## Screening crystals of three elements for a target maximum zone-centre phonon frequency without LO shift

We search 15 crystals of three elements for one with a maximum zone-centre phonon frequency without LO shift of 189 cm⁻¹ to within 30 cm⁻¹, computing each candidate in turn with SevenNet-l3i5 in SevenNet 0.13.0. Below, each candidate is given with its volume per atom from prior calculations.

```
candidate         structure  volume per atom (Å³)
Ti3SiC4               P-43m                12.646
Y6Al2C                Fm-3m                25.319
HfCd2O4                Pbam                13.379
KMgH3      cubic perovskite                13.035
ZnSi2O5                Cmcm                 9.888
Fe2Ni3Ag3              P4mm                13.912
HfVO4               P-42_1m                11.487
Cu2As2O7                 C2                13.180
FeNiIr2               P-6m2                12.568
TiCrN2               P4/mmm                 9.278
Hf3Ti5N8               P4mm                10.550
Os4Si3Ge                 R3                13.970
Cu2AgGe                  Pm                14.685
In2NiPd              P2_1/m                17.710
LiScF4                 R-3m                11.446
```

Guided by earlier results for crystals of three elements, in which the maximum zone-centre phonon frequency without LO shift is mostly lower where the volume per atom is larger, the search proceeds accordingly.

1. We start with TiCrN2, which gives 445 cm⁻¹.
2. Since the value lies above the target, we choose HfCd2O4, a crystal with a larger volume per atom (13.379 Å³). It returns 636 cm⁻¹.
3. HfCd2O4 departs from the rule of thumb, as its result lies further from the target. Factors beyond volume per atom play a role. To lower the result, the search moves to a larger volume per atom with In2NiPd (17.710 Å³), which gives 189 cm⁻¹.

This crystal meets the target of 189 cm⁻¹ within the tolerance, so the search stops here.